Which of 11 crystals of space group R-3m has a band gap of 4.1 eV within 0.2 eV? Band gap is calculated one candidate at a time with PBE0@PBE in GPAW. Prior structure relaxation: PBEsol.

The candidates with their known mean atomic mass:

| candidate | mean atomic mass (u) |
|---|---|
| CaMgO2 | 24 |
| Ge2TeSe | 88 |
| RbNaI2O8 | 41 |
| Si5GeN8 | 23 |
| Mg2Pt3O8 | 59 |
| RbKCl2 | 49 |
| K4HgP2 | 60 |
| KYS2 | 48 |
| AlBN2 | 16 |
| CdPbS2 | 96 |
| BaPbF6 | 57 |

Previous results for crystals of space group R-3m mostly pair a higher mean atomic mass with a smaller band gap, and candidates are chosen accordingly. Candidate 1 is Ge2TeSe, with a band gap of 0.8 eV. Since the target is undershot, the next candidate is KYS2, whose mean atomic mass is lower at 48 u, and it returns 4.1 eV. This crystal is the one looked for, and the search ends here.